The task is to find, among 15 tin-doped crystals, a crystal whose substitution energy is 1.303 eV within 0.200 eV. The calculations use PBEsol in the unnamed plane-wave code. They are done one candidate at a time. The following table lists the distance to the site's neighbours of the candidates. All values come from earlier calculations.

| candidate | crystal structure | defect | mean distance to neighbours (Å) |
|---|---|---|---|
| WMo3N4 | Cm | Sn-doped, cell of 32 atoms | 2.32 |
| GaCd2AgTe4 | I-42m | Sn-doped, cell of 32 atoms | 2.89 |
| Sc5GaN6 | C2/m | Sn-doped, cell of 24 atoms | 2.22 |
| MgGaInO4 | R3m | Sn-doped, cell of 28 atoms | 2.14 |
| Pb2SeS | P4/mmm | Sn-doped, cell of 32 atoms | 2.97 |
| La2GaIn | P4/mmm | Sn-doped, cell of 32 atoms | 3.30 |
| TaMoN2 | P-6 | Sn-doped, cell of 36 atoms | 2.27 |
| AlFeCo2 | Heusler | Sn-doped, cell of 32 atoms | 2.51 |
| In4BSb3As2 | R3m | Sn-doped, cell of 30 atoms | 2.80 |
| SiO2 | P1 | Sn-doped, cell of 48 atoms | 1.93 |
| Zn2PN3 | Cmc2_1 | Sn-doped, cell of 36 atoms | 2.01 |
| PbTiO3 | P4mm | Sn-doped, cell of 40 atoms | 2.59 |
| Ga6In2Sb3As5 | P3m1 | Sn-doped, cell of 48 atoms | 2.68 |
| TiSiGe | F222 | Sn-doped, cell of 36 atoms | 2.80 |
| Al2NiO4 | spinel | Sn-doped, cell of 56 atoms | 2.06 |

Earlier results on tin-doped crystals help here. Where the distance to the site's neighbours is larger, the substitution energy is mostly lower. The next candidate is chosen on this basis. First candidate: Sn-doped Ga6In2Sb3As5, with a substitution energy of 0.281 eV. Too low. The next choice is Sn-doped AlFeCo2, whose distance to the site's neighbours is smaller, at 2.51 Å. Its result is 1.391 eV. This crystal is the one sought. The search took two runs.